### Finding the thickness of a film with (010) faces that gives NaHO (P2_1/m) a chosen electron affinity

The question here is which thickness of a film with (010) faces sets the electron affinity of NaHO (P2_1/m) to 1.18 eV, within 0.01 eV, and we answer it with r2SCAN calculations in VASP. The available settings are 5.1, 8.4, 11.8 and 15.2 Å, and no others.

We start at 11.8 Å and obtain 1.12 eV. Since the result is too low and one run does not fix the direction, a second run follows at 15.2 Å. It gives 1.09 eV. The result moves away from the target. A run on the other side, at 8.4 Å, gives 1.19 eV. This lies within the tolerance of the target, so the search ends.